Target: mean nearest-neighbour distance of Re3S4Cl (P-1) equal to 2.388 Å (tolerance 0.001 Å). Varied: biaxial strain in the (001) plane. Method: PBE+D3(BJ), VASP. Calculations are available only at -3, -1.5, 0, +1.5 and +3 %.

At 0 %, the first calculation yields 2.381 Å.

Value so far: too low. Physically, stretching a crystal usually moves its atoms apart. The search therefore moves to +3 %, with the result 2.388 Å.

This is within the tolerance, and the search ends.